## Which of the crystals of space group P3m1 comes closest to the target band gap

Which of 11 crystals of space group P3m1 has a band gap of 1.192 eV, within 0.050 eV? To answer this, we calculated the band gap of the candidates one at a time, with PBEsol in FLEUR. Structural relaxation had already been carried out with HSE06 before these values were calculated.

For each candidate we already had the mean atomic mass, as shown in the following table.

| candidate | mean atomic mass (u) |
|---|---|
| GeSiC2 | 31.2 |
| Mg5HgSe2S4 | 50.7 |
| ZnHgPbSe3 | 118.3 |
| AgGaS2 | 60.4 |
| SiC | 20.0 |
| AlAgTe2 | 97.5 |
| LiAlTe2 | 72.3 |
| YBiO3 | 69.2 |
| Zr2HfSiC4 | 54.6 |
| ZnCdPbSe3 | 103.7 |
| AlInAs2 | 72.9 |

The selection was guided by the trend seen earlier for crystals of space group P3m1, in which a higher mean atomic mass mostly comes with a smaller band gap.

For Zr2HfSiC4, the first candidate, the band gap turned out to be 0.640 eV. With the value below the target, we moved to GeSiC2, whose mean atomic mass of 31.2 u is lower, and found 1.595 eV. A straight line through the last two results puts the target at a mean atomic mass of about 41.1 u. Of the remaining candidates, Mg5HgSe2S4 comes nearest with 50.7 u, and it gave 1.195 eV. This is the crystal that was sought, so the search ended here after three runs.